The question was what pressure brings the lattice parameter a of MnFeNiPt (Pmmm) to 3.558 Å, give or take 0.001 Å. I searched for the answer with PET-OMat-S in UPET 0.3.1. Of all the settings, only 0, 1.5, 3 and 4.5 GPa are open to me for runs.

Starting at 0 GPa, I got a value of 3.569 Å.
The value so far was too high. Since pressure usually shortens the lattice parameters, I knew which side to go to, and the next run at 1.5 GPa gave 3.558 Å.
This meets the target of 3.558 Å within the tolerance, and I ended the search after two runs.